The goal is a maximum atomic spin moment of 2.247 μB, with a tolerance of 0.100 μB. We go through 8 films that contain chromium one at a time and calculate the maximum atomic spin moment with PBE in VASP.

The table below collects the mean nearest-neighbour distance of the candidates from earlier calculations.

| candidate | crystal structure | film | mean nearest-neighbour distance (Å) |
|---|---|---|---|
| CrO2(100) | P4_2/mnm | 8.9 Å | 1.8410 |
| CrTeC(100) | Pmn2_1 | 8.5 Å | 2.0143 |
| VCrNi4(010) | – | 7 Å, Cr at the surface | 2.4643 |
| NbCr3C4(100) | C2/m | 4.8 Å | 1.8913 |
| MnCrSe2(10-10) | P-3m1 | 6.6 Å | 2.5951 |
| NbCrP(001) | Pnma | 3.7 Å | 2.4042 |
| CrTe(10-10) | NiAs type | 3.6 Å | 2.8099 |
| CrW2Sn6(0001) | – | 7 Å, W at the surface | 2.8225 |

For films that contain chromium, earlier results indicate that the mean nearest-neighbour distance and the maximum atomic spin moment mostly rise together. The search therefore picks candidates by their mean nearest-neighbour distance.

We start with NbCr3C4(100), which gives 1.342 μB. The result lies below the target. We move to a larger mean nearest-neighbour distance and take CrTeC(100) (2.0143 Å), which yields 2.252 μB. This crystal matches the target of 2.247 μB, so no further candidate is needed.